# Finding the biaxial strain in the (0001) plane that gives ZnTe (P6_3mc) a chosen mean nearest-neighbour distance

At which biaxial strain in the (0001) plane does ZnTe (P6_3mc) reach a mean nearest-neighbour distance of 2.6303 Å, within 0.0010 Å? We determine this by r2SCAN calculations with VASP. Keep in mind that calculations are possible at -1, 0, +1 and +2 % and at no other settings.

We begin with +2 %, which yields 2.6544 Å.

Known from physics: stretching a crystal usually moves its atoms apart. With the current value too high, the search moves to +1 % and obtains 2.6508 Å.

The last step went the right way but not far enough. We go further, to 0 %, and obtain 2.6443 Å.

Right direction, not far enough. A run at -1 % gives 2.6303 Å.

The result is within the tolerance, which completes the search. In total we made four runs.